A value of the biaxial strain in the (001) plane is sought for which Ti2Cd (I4/mmm) has a Drude plasma energy of 3.27 eV, within 0.02 eV. The Drude plasma energy is calculated with PBEsol using VASP 6.6.1. Runs are limited to the following settings: -0.8, 0, +0.8 and +1.6 %.

At 0 %, a value of 3.37 eV is obtained. As the result is too high and a single run does not indicate the direction, a second calculation is performed at +1.6 %, yielding 3.16 eV. From a straight line through the two latest points, the target is expected at about +0.76 %. A run at +0.8 %, the nearest possible setting, gives 3.26 eV. The tolerance is met, and no further runs are needed. In all, three runs were made.